### Locating the strain along [001] under uniaxial stress at which Ti3TaSi4 (Pmmm) reaches a target mean nearest-neighbour distance

For Ti3TaSi4 (Pmmm), we vary the strain along [001] under uniaxial stress until the mean nearest-neighbour distance matches 2.590 Å within 0.001 Å. All runs use PET-OMat-S in UPET. The available settings are limited to -1, 0, +1 and +2 %.

Our starting point is 0 %, with a result of 2.598 Å. The current value is too high. Since stretching a crystal usually moves its atoms apart, the next run uses −1 % and gives 2.591 Å. This satisfies the tolerance, and the search concludes.